To find the biaxial strain in the (0001) plane at which GaIn5P6 (P3m1) attains an in-plane stress of −2.85 GPa, within 0.30 GPa, we performed a series of GFN1-xTB calculations with tblite. Since runs are possible only at -2, -1, +1 and +2 %, the answer is restricted to these values.

We began at −1 %, where the calculation yields −1.31 GPa.

It is known that more stretching needs more tensile stress. As the current result was too high, this pointed to −2 % as the next setting, and the run there gave −2.68 GPa.

This value lies within the tolerance, so the search was complete after two runs.